Using MACE 0.3.16 with MACE-MPA-0, we locate the biaxial strain in the (001) plane at which SrRuO3 (I4/mcm) reaches a strain normal to the plane of −1.204 % to within 0.100 %. The available settings are limited to -1, -0.5, +0.5 and +1 %.

The first run, at −0.5 %, gives 0.556 %. So far the result is too high. From physics, a crystal that is stretched in a plane usually gets thinner across it. This points to +1 %, and the run gives −1.187 %. The result meets the target of −1.204 % within the tolerance, so the search stops after two runs.